## Search for a target mean nearest-neighbour distance among crystals with the spinel structure

Which of 12 crystals with the spinel structure has a mean nearest-neighbour distance of 2.154 Å, within 0.030 Å? To answer this, the mean nearest-neighbour distance is computed for each candidate in turn, with PBEsol in VASP 6.6.1.

The following table gives the known mean atomic mass of every candidate.

| candidate | mean atomic mass (u) |
|---|---|
| Cr2CdSe4 | 76.0 |
| Sc2ZnS4 | 40.5 |
| CdRh2O4 | 54.6 |
| Cr2CdTe4 | 103.8 |
| Sc2ZnO4 | 31.3 |
| Co2GeO4 | 36.4 |
| LiNb2O4 | 36.7 |
| Sc2ZnSe4 | 67.3 |
| Hf2SiN4 | 63.0 |
| SiSn2O4 | 47.1 |
| ZnFe2O4 | 34.4 |
| Co2CuS4 | 44.2 |

In selecting candidates, use was made of the observation that crystals with the spinel structure with a higher mean atomic mass mostly have a larger mean nearest-neighbour distance, according to earlier results. Cr2CdTe4 is calculated first and gives 2.722 Å. Since the result is too high, Hf2SiN4 is chosen next for its lower mean atomic mass of 63.0 u. Its calculated value is 1.922 Å. A linear estimate from the last two results places the target near a mean atomic mass of 74.8 u. The closest remaining candidate is Cr2CdSe4 (76.0 u), which gives 2.529 Å. From the last two results, a linear estimate gives a mean atomic mass of roughly 68.0 u. The nearest remaining candidate, Sc2ZnSe4, has 67.3 u and gives 2.512 Å. Within the set of candidates, the search produced no match. According to the results and the rule governing the search, a mean atomic mass between 63.0 u and 67.3 u would be required. No untried candidate has a value in this interval. The result closest to it was 1.922 Å, for Hf2SiN4.